Finding the biaxial strain in the (001) plane that gives GaInTe2 (I4/mcm) a chosen density

At which biaxial strain in the (001) plane does the density of GaInTe2 (I4/mcm) reach 6.071 g/cm³, within 0.020 g/cm³? We answer this with calculations using PBEsol in VASP. Settings in between cannot be run. The allowed settings are 0, +1.2, +2.4 and +3.6 %.

We start at 0 %. The result is 6.406 g/cm³. The result so far is too high. We know that stretching a crystal usually lowers its density. So the next run uses +1.2 %. It gives 6.291 g/cm³. A straight line through the last two runs reaches the target at about +3.5 %. The nearest available setting is +3.6 %. It gives 6.074 g/cm³. The value lies within the tolerance. We stop after three runs.